### Locating the strain along [001] under uniaxial stress at which GaAlP2 (Pmc2_1) reaches a target minimum direct gap

At which strain along [001] under uniaxial stress does the minimum direct gap of GaAlP2 (Pmc2_1) reach 1.543 eV, within 0.004 eV? This is answered with PBEsol calculations in the unnamed code. The available settings are limited to -1.2, 0, +1.2 and +2.4 %.

Run 1 at 0 % yields 1.503 eV.
Too low. With one run the direction is unknown, so a second run is made at +1.2 %: 1.531 eV.
The step was in the right direction but too small. At +2.4 %, further along, the result is 1.545 eV.
The target is 1.543 eV, and this result is within tolerance. The search ends after three runs.